We seek the biaxial strain in the (110) plane at which ZnTe (zinc blende) attains a density of 5.89 g/cm³ to within 0.01 g/cm³, determining it through PBEsol calculations in GPAW 26.7.0. Calculations are available only at -1.5, -1, -0.5 and 0 %, so the answer has to be drawn from these settings.

The opening run is made at 0 % and returns 5.78 g/cm³. The result so far was too low, and since stretching a crystal usually lowers its density, the next run used −1 %, which gave 5.85 g/cm³. A linear estimate based on the two latest runs gives roughly −1.57 %, and the calculation at the closest available setting, −1.5 %, returns 5.89 g/cm³. This lies within the tolerance, and the search ended there.